### Searching films with (11-20) faces that contain sulfur for a desired minimum direct gap

Our target is a minimum direct gap of 3.338 eV, within 0.080 eV, among 9 films with (11-20) faces that contain sulfur. Candidates are calculated one at a time with PBEsol in the unnamed plane-wave code. For reference, the table below lists the mean nearest-neighbour distance of each candidate, taken from earlier calculations.

| candidate | crystal structure | film | mean nearest-neighbour distance (Å) |
|---|---|---|---|
| CdHg4S5(11-20) | R3m | 4.1 Å | 2.45 |
| Zn4TeSe2S(11-20) | P3m1 | 8.0 Å | 2.37 |
| ZnBeS2(11-20) | R3m | 7.2 Å | 2.11 |
| Hg5Te2Se2S(11-20) | R3m | 6.6 Å | 2.62 |
| Zn5Se2S3(11-20) | R3m | 3.9 Å | 2.26 |
| KBiS2(11-20) | R-3m | 6.1 Å | 2.84 |
| NaBiS2(11-20) | R-3m | 8.1 Å | 2.62 |
| Zn7Al7As2P5S7(11-20) | – | 13 Å, As at the surface | 2.31 |
| MgZnCd2S4(11-20) | P3m1 | 4.0 Å | 2.35 |

Earlier results for films with (11-20) faces that contain sulfur show that those with a larger mean nearest-neighbour distance mostly have a smaller minimum direct gap, and we use this to guide the choice among them.

The search starts with Hg5Te2Se2S(11-20), which gives 0.715 eV. The value lies below the target, so we move to ZnBeS2(11-20), whose smaller mean nearest-neighbour distance of 2.11 Å should help. It gives 3.319 eV. We find 3.319 eV for ZnBeS2(11-20), which is within tolerance, so the search stops after two runs.